The transverse strain of InSe (P6_3/mmc) depends on the strain along [11-20] under uniaxial stress, and the task is to find the setting at which it equals 0.21 % within 0.02 %. All calculations use r2SCAN+D4 in the unnamed code. Only the settings -1, -0.5, +0.5 and +1 % are available for the runs.

At -1 %, the first run gives a value of 0.25 %.

A crystal that is stretched in one direction usually shrinks across it, as is known from physics. With the current value too high, this fixes the side on which the next setting lies, and +0.5 % was therefore run. Its result was -0.13 %.

With the target somewhere between the values at -1 % and +0.5 %, the search continues at -0.5 %, where the result is 0.13 %.

No available setting meets the target. The neighbouring settings -1 % and -0.5 % give results on either side of 0.21 %, but both lie outside the tolerance. Of the two, -1 % comes closer, with 0.25 %, and a linear interpolation between them places the target at about -0.83 %.